## Finding the pressure that gives ZrTi3Si4 (Pm) a desired lattice parameter c

The question addressed here is at which pressure the lattice parameter c of ZrTi3Si4 (Pm) reaches 6.6602 Å, within 0.0070 Å, and it is answered by PET-OMat-S calculations in UPET. Calculations are available only at 0, 2, 4 and 8 GPa, so the answer can be given only in terms of these settings.

A first calculation at 0 GPa gives a value of 6.6958 Å. The value obtained so far is too high, and since pressure usually shortens the lattice parameters, the next run was placed at 4 GPa, which gave 6.6232 Å. The last two runs, joined by a straight line, suggest that the target lies at about 2.0 GPa. The next run therefore uses 2 GPa, the nearest setting available, and gives 6.6587 Å. This lies within the tolerance of the target, and the search therefore ends here.